**Finding a wanted band gap within crystals with the cubic perovskite structure**

Which of 12 crystals with the cubic perovskite structure has a band gap of 3.1 eV, within 0.1 eV? To answer this, PBEsol calculations in FLEUR MaX-R8.1 were run for one candidate at a time. The calculations used structures relaxed beforehand with LDA.

The table below gives the known mean atomic mass of every candidate.

| candidate | mean atomic mass (u) |
|---|---|
| CsCaH3 | 35 |
| PbTiO3 | 61 |
| CsTlI3 | 144 |
| CsPbBr3 | 116 |
| RbMgF3 | 33 |
| PbGeO3 | 66 |
| SrTiO3 | 37 |
| RbMnF3 | 39 |
| RbCuF3 | 41 |
| RbNiF3 | 40 |
| RbCdF3 | 51 |
| SiPbO3 | 57 |

The search drew on earlier results for crystals with the cubic perovskite structure, in which a higher mean atomic mass mostly coincided with a smaller band gap.

The first candidate was CsPbBr3, with a calculated band gap of 1.2 eV.

Too low. A lower mean atomic mass was sought, and PbGeO3, at 66 u, gave 0.0 eV.

With PbGeO3 the result moved away from the target, contrary to the rule of thumb. More than the mean atomic mass was involved, so the search went on. Since the value fell short of the target, RbMgF3 was chosen for its lower mean atomic mass of 33 u. Its result was 7.6 eV.

A straight line through the last two results put the target at a mean atomic mass of about 53 u. Of the remaining candidates, RbCdF3 came nearest (51 u) and gave 3.1 eV.

The match was found here, after four runs.